### Target volume per atom of Al2GeSe (I-42d) and the corresponding biaxial strain in the (001) plane

This memo sets out a search for the biaxial strain in the (001) plane giving Al2GeSe (I-42d) a volume per atom of 23.29 Å³ within 0.03 Å³, using r2SCAN+D3(BJ) calculations in GPAW. Runs are limited to -2.4, -1.6, -0.8 and 0 %, and no intermediate settings are available.

The initial run was made at −2.4 % and gave 22.85 Å³. The result stands too low, and stretching a crystal usually gives it more volume. On that basis −1.6 % is chosen next and gives 23.06 Å³.

On a linear estimate the target lies at roughly −0.72 %, so the next run was at −0.8 %. It gives 23.27 Å³. This meets the target of 23.29 Å³ within tolerance. The search is complete after three runs.